We want to find the share of N replaced by As at which BN (zinc blende) has a maximum zone-centre vibration frequency of 1138.75 cm⁻¹, give or take 5.00 cm⁻¹. The runs use PBEsol in VASP 6.6.1. Only the settings 0, 25, 50, 75 and 100 % can be computed, and the search is restricted to these values.

Our starting point is 0 %, which gives 1150.85 cm⁻¹. Because the first run already sat at the end of the range and came out too high, every remaining setting lies on one side of it. We therefore continued with 50 % and obtained 940.59 cm⁻¹. With the target between the values at 0 % and 50 %, we choose 25 % next and obtain 1138.38 cm⁻¹. With this result inside the tolerance, the search is complete. It took three runs in total. For reference, interpolating between runs gives about 24.3 % as the setting for exactly 1138.75 cm⁻¹.